Calculations with PBE in GPAW were used to find the pressure at which Ba2TeO (P3m1) has a mean nearest-neighbour distance of 2.7855 Å, within 0.0040 Å. No setting other than 0, 1.5, 3 and 4.5 GPa is accessible to the calculations.

The first run, at 4.5 GPa, gave 2.7044 Å. So far the result is too low. It is known that pressure usually brings the atoms closer together. The search therefore moves to 1.5 GPa. There the value is 2.7542 Å. From the last two runs, a linear estimate puts the target at about -0.4 GPa. The run at the nearest setting, 0 GPa, yielded 2.7849 Å. This meets the tolerance. In total, the search required three runs.